Tuning the band gap of CuBiSeO (P4/nmm) through the pressure

The aim is to find the pressure at which the band gap of CuBiSeO (P4/nmm) reaches 0.435 eV, within 0.020 eV. Calculations with revPBE+D3(BJ) in Quantum ESPRESSO 7.5 are used to answer this. The geometries of the crystals come from an earlier relaxation with PBE. Only the settings 0, 4, 8 and 16 GPa were available for the runs.

The first run, at 8 GPa, gives 0.516 eV. To learn which way the value moves, a second run is made at 16 GPa, since the result so far is too high. This run gives 0.639 eV. From the last two runs, a linear estimate puts the target at about 2.7 GPa. The closest setting available is 4 GPa, and there the result is 0.428 eV. The result lies within the tolerance, and the search is complete after three runs.